# Solution: tuning the lattice parameter a of TiWO5 (Pm) through the pressure

Problem: at which pressure does the lattice parameter a of TiWO5 (Pm) reach 6.1209 Å, within 0.0030 Å? I answer this with r2SCAN calculations in VASP. Runs are only possible at 0, 2.5, 5 and 7.5 GPa.

I start at 5 GPa, which gives 6.0989 Å.

So far the value is too low. From physics, pressure usually shortens the lattice parameters. I therefore continue with 2.5 GPa, and the result is 6.1203 Å. The result lies within the tolerance, and I end the search.